Sought is the crystal among 9 crystals that contain hydrogen with a minimum direct gap of 0.866 eV, within 0.070 eV. The minimum direct gap is calculated one candidate at a time with SG4 in VASP 6.6.1. Prior to these calculations, the structures had been relaxed with r2SCAN+D3(BJ). Known values of the mean atomic mass for all candidates are as follows.

| candidate | structure | mean atomic mass (u) |
|---|---|---|
| H2C3S2 | P2_1/c | 14.60 |
| H2Se6C7 | P-1 | 37.33 |
| H2C7O6 | P-1 | 12.14 |
| H2C5S2BrN2 | P2_1/c | 19.51 |
| H5C9SClO | P-1 | 11.57 |
| SnH20Se2C8Cl4 | P2_1/c | 15.28 |
| Te6H2C7 | P-1 | 56.78 |
| H2C7S6 | P-1 | 18.56 |
| H2C4SN | P2_1/c | 12.02 |

For crystals that contain hydrogen, earlier calculations indicate that the minimum direct gap is mostly smaller where the mean atomic mass is higher. Candidates are selected with this in mind.

For H2C7S6, the first candidate, the minimum direct gap comes out as 1.043 eV.

Since the value is too high, H2C5S2BrN2 is calculated next for its higher mean atomic mass of 19.51 u. The result is 1.308 eV.

The result for H2C5S2BrN2 moved away from the target, against the rule of thumb, so the mean atomic mass is not all that counts. The search is continued. Since the value is too high, H2Se6C7 is calculated next for its higher mean atomic mass of 37.33 u. The result is 0.900 eV.

The crystal sought is thus identified after three runs.